I sought the biaxial strain in the (001) plane at which the density of FeSbO2F2 (C2/c) reaches 5.17 g/cm³ within 0.01 g/cm³, using r2SCAN calculations in VASP. Calculations can be carried out only at the following settings: -1.6, -0.8, 0, +0.8 and +1.6 %.

The initial calculation at 0 % resulted in 5.23 g/cm³. Given that stretching a crystal usually lowers its density, and that the value so far was too high, the appropriate next setting was +1.6 %. At this setting I found 5.11 g/cm³. The last two runs, joined by a straight line, point to about +0.80 %. At +0.8 %, the closest available setting, I obtained 5.17 g/cm³. This lies within the tolerance around the target of 5.17 g/cm³, so I ended the search after three runs.